For TiB2 (P6/mmm), the pressure giving a density of 4.69 g/cm³, with a tolerance of 0.01 g/cm³, was searched for. The calculations were carried out at the PET-OMAD-S level using UPET 0.3.1. Calculations can be performed only at the following settings: 0, 2.5, 5 and 7.5 GPa.

Initially, 0 GPa was used, and 4.59 g/cm³ was obtained. A value that is too low has been obtained up to this point. Since pressure raises the density, the setting 5 GPa is selected next, and the result is 4.69 g/cm³. The target of 4.69 g/cm³ is thus met within the tolerance, and the search is ended after two runs.